Searching over the share of O replaced by S for a wanted longitudinal speed of sound of CdO (rock salt)

At which share of O replaced by S does the longitudinal speed of sound of CdO (rock salt) reach 5.02 km/s, within 0.02 km/s? We answer this with calculations using r2SCAN in the unnamed code. The calculations can be done only at 0, 25, 50, 75 and 100 %.

We start at 100 %. The result is 4.76 km/s. The first run used the setting at one end of the range, and its result was too low. Only settings on one side of it are left. The next run uses 50 %. It gives 4.88 km/s. We moved toward the target but did not reach it. We continue to 0 %. This gives 5.19 km/s. Draw a straight line through the last two results. It meets the target near 27 %. The closest setting we can use is 25 %, which gives 5.02 km/s. This result matches 5.02 km/s within the tolerance. So the search is complete.